# GeSnS2O2 (Cmmm): finding the pressure that gives a chosen lattice parameter b

At what pressure does the lattice parameter b of GeSnS2O2 (Cmmm) reach 7.980 Å, within 0.020 Å? Calculations with PBE in VASP answer this question. Calculations can be run only at the settings 0, 4, 8, 12 and 16 GPa.

The search starts at 0 GPa, where the value is 8.427 Å. The value so far is too high. It is known that pressure usually shortens the lattice parameters. The next setting is therefore 4 GPa, on the side this points to. It gives 8.275 Å.

A straight line through the last two runs reaches the target at about 11.8 GPa. The nearest available setting is 12 GPa, and it gives 8.067 Å. By a linear estimate, the target lies at about 15.3 GPa. The closest setting we can use is 16 GPa, which gives 7.987 Å. With this result the target is met within the tolerance. In total the search took four runs.